The question was which of 12 crystals of space group Pa-3 has a formation energy of −0.36 eV/atom, within 0.04 eV/atom. We calculated the formation energy for one candidate at a time with LDA in GPAW. From earlier calculations we had the following values of volume per atom for the candidates.

```
candidate  volume per atom (Å³)
AlSb                       25.7
ReTe2                      22.0
GaAs                       20.4
RuS2                       14.2
CuS2                       15.1
TiS2                       17.0
PdAs2                      17.5
FeS2                       12.3
GeS2                       17.2
FeTe2                      19.0
MgSe2                      21.4
GeO2                        8.5
```

We used a trend from earlier results for crystals of space group Pa-3: those with a larger volume per atom mostly have a higher formation energy.

First calculated was TiS2, with a formation energy of −1.19 eV/atom.

Since the result was too low, we chose ReTe2, with a larger volume per atom (22.0 Å³). Its result was 0.18 eV/atom.

A straight line through the last two results put the target at a volume per atom of about 20.0 Å³. The nearest remaining candidate was GaAs (20.4 Å³), which gave −0.20 eV/atom.

Joining the last two results by a straight line gave a volume per atom of about 19.7 Å³. We took FeTe2, the nearest remaining candidate at 19.0 Å³, and got −0.31 eV/atom.

A linear estimate gave about 18.4 Å³ for the volume per atom. The closest candidate left was PdAs2, with 17.5 Å³, and it came out at −0.37 eV/atom.

So this was the crystal in question, found after five runs.